The aim was to find the strain along a shortest lattice vector under uniaxial stress at which the band gap of WMoTeSeS2 (single layer) reached 1.548 eV within 0.005 eV. This was determined from rSCAN calculations in VASP. All crystal structures had been relaxed with PBEsol before these calculations. The grid of settings comprised -0.8, 0, +0.8 and +1.6 % only.

At 0 %, the initial calculation yielded 1.577 eV. The result exceeded the target. With only one point available, the direction of change was unknown, and a further run at +1.6 % gave 1.517 eV. A straight line through the last two runs reached the target at about +0.77 %. The nearest available setting was +0.8 %, which gave 1.547 eV. This was within the tolerance, and the search ended.